The question is at which pressure the lattice parameter a of B2AsN (P-4m2) reaches 2.9730 Å, within 0.0020 Å. We answer it with PBEsol calculations in CP2K 2026.2. The settings we can actually compute are 0, 2, 4 and 8 GPa, and no others.

At 0 GPa the result is 2.9824 Å.

The value so far is too high. Since pressure usually shortens the lattice parameters, the next setting to try is 2 GPa, and it gives 2.9719 Å.

That lands within the tolerance around the target 2.9730 Å, and we stop.